The search covered 12 crystals that contain gallium, and the aim was a formation energy of -0.210 eV/atom, within 0.050 eV/atom. The formation energy was obtained for each candidate in turn with r2SCAN in VASP. Previous calculations supplied the mean nearest-neighbour distance of all candidates, which are set out in the following table.

```
candidate    structure  mean nearest-neighbour distance (Å)
GaInN2            P3m1                                 2.00
GaInS3              Cc                                 2.29
Ga4TeSeS2         Amm2                                 2.49
Al4Ga3As6N         R3m                                 2.34
Ga7Ge5              Cm                                 2.64
Y6ScGaN8          R-3m                                 2.37
Al3Ga3In2N8         Pm                                 1.93
Sc2Ga2InN5        Immm                                 2.17
Ga5BN6              R3                                 1.79
Ga2InSb2P        I-4m2                                 2.58
Al3Ga2Sb5          R3m                                 2.67
Ga4CO4          Cmc2_1                                 1.88
```

Among crystals that contain gallium, a larger mean nearest-neighbour distance had mostly gone with a higher formation energy in earlier results. The choice of candidates followed this trend.

The search began with Sc2Ga2InN5, which gave -0.883 eV/atom.

Since the result was too low, the search moved to Ga2InSb2P, a crystal with a larger mean nearest-neighbour distance of 2.58 Å. Its value was -0.224 eV/atom.

The crystal examined last was accordingly the one being looked for.